The volume per atom of crystals that contain selenium: a search for a wanted value

Here we search 12 crystals that contain selenium for a volume per atom of 15.8 Å³, allowing 0.6 Å³. The calculations use r2SCAN in GPAW and treat one candidate at a time. The table below lists the mean atomic mass of each candidate, which is already known.

| candidate | structure | mean atomic mass (u) |
|---|---|---|
| TaAlSe4 | I4_1md | 87.30 |
| Al3CuAs2Se2 | P-4m2 | 56.53 |
| Ti2SeS | Imm2 | 51.69 |
| Sr3SeO2 | P-3m1 | 62.30 |
| HgPbSe2 | P3m1 | 141.43 |
| VCu3Se4 | I-43m | 69.68 |
| Zr4SeC2S | P-6m2 | 62.49 |
| Nb2Mo2Se5S | Pm | 80.46 |
| TiSnSe4 | I-4 | 80.41 |
| TlCuSeS | Pmm2 | 94.74 |
| Au2Se | Pn-3m | 157.64 |
| Mg2AlAgSe4 | I-42m | 62.42 |

To choose among the candidates, we use a trend seen in earlier results for crystals that contain selenium: those with a higher mean atomic mass mostly show a larger volume per atom.

The first candidate is TiSnSe4, and its volume per atom comes out as 30.2 Å³.

This is too high, so we turn to a crystal with a lower mean atomic mass: Ti2SeS, whose mean atomic mass is 51.69 u. It gives 16.0 Å³.

Since this falls within the tolerance, this crystal is the answer, found after two runs.